To find a crystal among 9 films that contain chlorine with an electron affinity of 1.1 eV (within 0.1 eV), I calculated candidates one at a time using LDA in SIESTA. All calculations start from structures already relaxed with PBEsol. Based on earlier calculations, the candidates have the following band gap:

```
candidate          crystal structure                               film  band gap (eV)
TlBiCl4(010)                    Cmmm                              5.1 Å            2.2
Cs2Ga2Br3Cl3(110)               Fmm2                             15.0 Å            0.9
Ge3Cl(111)                         –  10 Å, H-capped, Cl at the surface            0.3
K3Na2Cl5(100)                   Immm                              8.3 Å            4.3
NaAgBrCl(11-20)                  R3m                              4.1 Å            2.8
AgBi2S3Cl(010)                P2_1/m                              9.9 Å            1.1
Ga2AsCl(100)                  Pmn2_1                              4.0 Å            1.2
K4NaCl5(010)                    Immm                              6.2 Å            5.2
Mg3ClF5(110)                       –            10 Å, Cl at the surface            2.5
```

Going by earlier results for films that contain chlorine, those with a larger band gap mostly have a smaller electron affinity. This guides which one to try. For K3Na2Cl5(100), the first candidate, the calculation gives 1.4 eV. Too high. Moving to a larger band gap, the next candidate is K4NaCl5(010) at 5.2 eV, giving 1.1 eV. With that, the search is over, since this crystal meets the target within tolerance.